**Target maximum zone-centre phonon frequency without LO shift within crystals of space group C222 that contain germanium**

Among 10 crystals of space group C222 that contain germanium, one with a maximum zone-centre phonon frequency without LO shift of 353.2 cm⁻¹, within 30.0 cm⁻¹, is sought. Each candidate gets its own PET-OMat-S calculation in UPET 0.3.1.

The candidates, with mean nearest-neighbour distance as known from earlier calculations:

```
candidate    mean nearest-neighbour distance (Å)
Ta2NbSi2Ge4                               2.6271
NbMo2Ge6                                  2.6471
Si2Ge3Sn                                  2.4759
TiGe2O6                                   1.7603
Na2Zn3GeAs4                               2.7179
WGe2O6                                    1.8097
Zr2NbGe6                                  2.7242
In3Ge2BiS8                                2.6235
CdNiGe8                                   2.5312
Si11Ge                                    2.4830
```

The choice follows earlier results for crystals of space group C222 that contain germanium: those with a larger mean nearest-neighbour distance mostly have a lower maximum zone-centre phonon frequency without LO shift.

1. Starting with Na2Zn3GeAs4: 234.0 cm⁻¹.
2. Since the value is too low, In3Ge2BiS8 is tried next for its smaller mean nearest-neighbour distance of 2.6235 Å. It gives 289.7 cm⁻¹.
3. A linear estimate from the last two results points to a mean nearest-neighbour distance near 2.5159 Å. The closest remaining candidate is CdNiGe8, at 2.5312 Å, which gives 207.8 cm⁻¹.
4. For CdNiGe8 the value moved away from the target, against the rule of thumb. The mean nearest-neighbour distance alone does not decide, and the search continues. To raise the result, the next crystal has a smaller mean nearest-neighbour distance: Si2Ge3Sn, at 2.4759 Å. Its calculation gives 372.2 cm⁻¹.

That matches the target of 353.2 cm⁻¹ within the tolerance. Search done after four runs.